Among 14 crystals of two elements, one with a band gap of 5.9 eV, within 0.4 eV, is sought. Each candidate gets its own DD-RSH-CAM calculation in VASP 6.6.1. The crystal structures had been relaxed with HSE06 before these calculations.

The mean atomic mass is already known for every candidate and is listed below.

| candidate | structure | mean atomic mass (u) |
|---|---|---|
| SiC | zinc blende | 20.0 |
| HfO2 | P4_2/nmc | 70.2 |
| BeO | P4_2/mnm | 12.5 |
| GaN | wurtzite | 41.9 |
| GeC | zinc blende | 42.3 |
| In2S3 | R-3c | 65.2 |
| BaSe | CsCl type | 108.2 |
| NaO | P4_2/mnm | 19.5 |
| ZrO2 | Pca2_1 | 41.1 |
| KO | P4_2/mnm | 27.5 |
| SiO2 | P3_221 | 20.0 |
| CdSe | zinc blende | 95.7 |
| SnO2 | rutile | 50.2 |
| GaN | zinc blende | 41.9 |

In crystals of two elements, mean atomic mass is a useful guide, since earlier results mostly pair a higher mean atomic mass with a smaller band gap.

The first candidate is CdSe. Its band gap comes out as 1.6 eV.

That is below the target, so the next candidate should have a lower mean atomic mass: In2S3, whose mean atomic mass is 65.2 u. It gives 1.5 eV.

The result for In2S3 moved away from the target, against the rule of thumb, so the mean atomic mass is not all that counts. The search goes on. To raise the result, the next crystal has a lower mean atomic mass: KO, at 27.5 u. Its calculation gives 5.8 eV.

The search ends here, with this crystal as the answer.